Tuning the minimum optical phonon frequency of Al7Ni (I4/mmm) by biaxial strain in the (001) plane

For Al7Ni (I4/mmm), the minimum optical phonon frequency depends on the biaxial strain in the (001) plane. This search finds the biaxial strain in the (001) plane that gives a minimum optical phonon frequency of 129.15 cm⁻¹, within 0.50 cm⁻¹. The calculations are done with MEAM in LAMMPS. The available settings are limited to 0, +1.2, +2.4 and +3.6 %.

The starting setting is 0 %. The calculated value there is 130.04 cm⁻¹. An extreme setting was used first. Its result is too high. This leaves the settings on one side only. The workflow selects +2.4 % from them and obtains 125.46 cm⁻¹. Since the target lies between the values at 0 % and +2.4 %, the search narrows to that range. The next setting is +1.2 %. It gives 128.89 cm⁻¹. This value lies within the tolerance. The search is complete after three runs.